**Lattice parameter a of Hf8C5 (R-3m) as a function of share of Hf replaced by Ti**

At what share of Hf replaced by Ti does the lattice parameter a of Hf8C5 (R-3m) equal 6.48 Å to within 0.02 Å? This is determined by r2SCAN calculations in VASP 6.6.1. Runs can be performed at 0, 12.5, 50, 75 and 100 %, and at no other setting.

A first calculation at 50 % returns 6.33 Å. This is too low. A single run does not show the direction of change, so a second run is made at 100 %, giving 6.13 Å.

A straight line through the two most recent runs puts the target at roughly 12 %. The next run uses 12.5 %, the closest possible setting, and yields 6.48 Å. The result lies within the tolerance, so the search ends here.